Tuning the band gap of ZrHfCl8 (P2) by share of Cl replaced by Br

For ZrHfCl8 (P2), the share of Cl replaced by Br is sought at which the band gap comes to 4.73 eV, with a tolerance of 0.03 eV. Each run uses PBE0 as implemented in VASP. The calculations used structures previously relaxed with PBE+D3(BJ). The available runs are restricted to the settings 0, 25, 50, 75 and 100 %.

The initial run is made at 25 % and gives 5.15 eV. This is above the target, and a single run does not show in which direction to move. A second run is therefore made at 0 %. It gives 5.67 eV. A linear estimate from the last two runs places the target near 45 %. The closest setting available, 50 %, yields 4.80 eV. The last change went the right way but fell short, so the next run is made further on, at 75 %. It gives 4.72 eV. With this result the target of 4.73 eV is met within the tolerance, and the search ends.